## Which strain along a shortest lattice vector under uniaxial stress gives Hf2Se3S (single layer) the wanted band gap

The aim is to find the strain along a shortest lattice vector under uniaxial stress at which the band gap of Hf2Se3S (single layer) comes to 1.902 eV, within 0.010 eV, using PBE0@PBE calculations in GPAW. PBEsol was used beforehand to relax the crystal structures. The accessible settings are limited to -1.6, -0.8, 0, +0.8 and +1.6 %, and no intermediate values can be run.

Starting at 0 %, the result is 1.979 eV. The result lies above the target, but one run cannot tell which way to move. At +1.6 %, the second run gives 2.025 eV.

A run on the other side, at −0.8 %, follows because the last step led away from the target. It gives 1.900 eV. Here the result falls within the tolerance, which concludes the search. An interpolation between the runs places exactly 1.902 eV at about −0.780 %.